Determination of the share of Pb replaced by Zn at which Pb (fcc) reaches a target density

Target: density of Pb (fcc) equal to 8.3 g/cm³, tolerance 0.2 g/cm³. Variable: share of Pb replaced by Zn. Method: PBEsol. Program: VASP. Runs are available only at the following settings: 0, 25, 75 and 100 %.

Run 1, at 25 %: 10.6 g/cm³. Since the value exceeds the target and a single point gives no slope, a run at 0 % follows. Result: 11.5 g/cm³. A straight line through the two most recent results crosses the target at approximately 89 %. Calculated at 100 %: 7.7 g/cm³. A straight line through the last two runs reaches the target at about 84 %. The nearest available setting is 75 %, which gives 8.8 g/cm³. 75 % and 100 % are neighbouring settings, and the target of 8.3 g/cm³ lies between their results. Neither result is within the tolerance. The closer one is obtained with 75 %: 8.8 g/cm³. Linear interpolation between the two results reaches the target at about 86 %.

Summary of all runs, in the order carried out:

| share replaced (%) | density (g/cm³) |
|---|---|
| 25 | 10.6 |
| 0 | 11.5 |
| 100 | 7.7 |
| 75 | 8.8 |